Goal: a mean nearest-neighbour distance of 2.4639 Å for K2LiVS4 (Fddd), within 0.0005 Å, by adjusting the biaxial strain in the (001) plane. Calculations: PET-MAD-S 1.6, UPET. Runs are possible at -2, -1, 0, +1 and +2 % and at no other settings.

First run: -1 %, result 2.4621 Å.

The result so far is too low. Since stretching a crystal usually moves its atoms apart, I moved to +1 %, which gives 2.4656 Å.

Drawing a straight line through the last two results puts the target near 0.0 %. So next is 0 %, giving 2.4640 Å.

The target of 2.4639 Å is met within the tolerance, and the search stops.